The goal is to find, among 13 films that contain selenium, one with a density of states near the Fermi level of 0.9 states/eV per atom to within 0.1 states/eV per atom. We compute the density of states near the Fermi level candidate by candidate, using PBEsol in VASP.

Here is the mean nearest-neighbour distance for every candidate, taken from earlier calculations:

| candidate | crystal structure | film | mean nearest-neighbour distance (Å) |
|---|---|---|---|
| LaYSe2(110) | – | 8 Å, Y at the surface | 2.871 |
| Fe2TeSe(100) | Pmmn | 5.8 Å | 2.359 |
| MnFe2Se3(001) | – | 8 Å, Fe at the surface | 2.505 |
| YSe(001) | rock salt | 14.2 Å | 2.795 |
| Cu3Se2(100) | P-42_1m | 9.4 Å | 2.338 |
| TlCu2Se2(101) | I4/mmm | 11.0 Å | 2.545 |
| Ti2GaSeS2(100) | C2 | 14.1 Å | 2.443 |
| In3TeSeS(11-20) | P3m1 | 6.2 Å | 2.720 |
| TaTe3Se(110) | – | 9 Å, Se at the surface | 2.711 |
| CuSe(110) | – | 8 Å, Se at the surface | 2.288 |
| ScPb2Se3(001) | – | 8 Å, Pb at the surface | 2.783 |
| NiSe(10-10) | NiAs type | 6.3 Å | 2.403 |
| Cr3Te2Se(11-20) | P-6m2 | 7.6 Å | 2.636 |

Earlier results for films that contain selenium show that those with a larger mean nearest-neighbour distance mostly have a lower density of states near the Fermi level, so we use that to choose.

The search opens with NiSe(10-10), with a density of states near the Fermi level of 0.7 states/eV per atom.

This undershoots. The search turns to CuSe(110), whose mean nearest-neighbour distance is smaller at 2.288 Å. The result is 0.9 states/eV per atom.

So this is the crystal we were looking for.